## A search by maximum zone-centre phonon frequency without LO shift among crystals that contain palladium

The task: among 15 crystals that contain palladium, find a crystal with a maximum zone-centre phonon frequency without LO shift of 136.3 cm⁻¹, within 20.0 cm⁻¹. SIESTA 5.4.2 with PBEsol calculates one candidate after another.

The table below lists the mean nearest-neighbour distance of every candidate, taken from earlier calculations.

\begin{tabular}{lrr}
\hline
candidate & structure & mean nearest-neighbour distance (Å) \\
\hline
CoPdSi & half-Heusler & 2.36 \\
K2PdF4 & P4/mmm & 2.19 \\
PdO & P4\_2/mmc & 2.02 \\
PdTe2 & CdI2 type & 2.72 \\
InPd & WC type & 2.78 \\
Cu3Pd & Cu3Au type & 2.58 \\
Li2Zn4PdPt & R-3m & 2.57 \\
ZnPdPb2O6 & R3 & 2.08 \\
FeCoNiPd & Pmmm & 2.53 \\
LiPd & WC type & 2.61 \\
Na2PdAs2 & Cmcm & 2.73 \\
CoNiPdPt & Pmmm & 2.60 \\
Rb2PdF6 & Fm-3m & 2.16 \\
MgPdO2 & R-3m & 2.15 \\
InPd & CsCl type & 2.83 \\
\hline
\end{tabular}

To choose among the candidates, the search uses what earlier results show for crystals that contain palladium, namely that a larger mean nearest-neighbour distance mostly comes with a lower maximum zone-centre phonon frequency without LO shift.

We begin with Rb2PdF6 and obtain 600.1 cm⁻¹. A larger mean nearest-neighbour distance should bring the value down, so we try InPd (CsCl type) (2.83 Å) and find 143.8 cm⁻¹. InPd (CsCl type) meets the target with 143.8 cm⁻¹, after two runs.